For CrTe (NiAs type), the biaxial strain in the (0001) plane that brings the density to 6.725 g/cm³ within 0.008 g/cm³ was sought through calculations with PBE in VASP. Calculations can be performed only at the following settings: -1, 0, +1 and +2 %.

The search was begun at -1 %, where 6.782 g/cm³ was obtained.

Because stretching a crystal usually lowers its density, a value that is too high indicates on which side the next setting should lie. Accordingly, +1 % was tried, with a result of 6.680 g/cm³.

A straight line through the last two runs reaches the target at about +0.1 %. The nearest available setting, 0 %, gave 6.729 g/cm³.

The target of 6.725 g/cm³ was thus met within the tolerance, and no further runs were made.